Aim: find which of 10 crystals of space group Cm that contain selenium reaches a minimum direct gap of 1.2 eV, give or take 0.1 eV. Method rSCAN, program VASP, one crystal at a time. The structures were relaxed beforehand with r2SCAN, not with the method used here. The mean atomic mass is already known for every candidate:

| candidate | mean atomic mass (u) |
|---|---|
| Mg5Se2S3 | 38 |
| BeCd4Te3Se2 | 100 |
| Ta2Nb4Se15 | 91 |
| Sc2Ge2Te4Se | 92 |
| Cd6Se5S | 92 |
| Zn6Se5S | 68 |
| Cd5Se2S3 | 82 |
| Sn4TeSe2S5 | 77 |
| Na3Y3Se5S | 64 |
| Zn5Se2S3 | 58 |

In earlier results for crystals of space group Cm that contain selenium, mean atomic masses and minimum direct gaps mostly move in opposite directions, a higher mean atomic mass with a smaller minimum direct gap. That guides which candidate I try.

For Mg5Se2S3, the first candidate, the minimum direct gap is 3.5 eV. Too high. I switch to a higher mean atomic mass, choosing Cd5Se2S3 at 82 u: 1.2 eV. It matches 1.2 eV within the tolerance, so this is the crystal I wanted.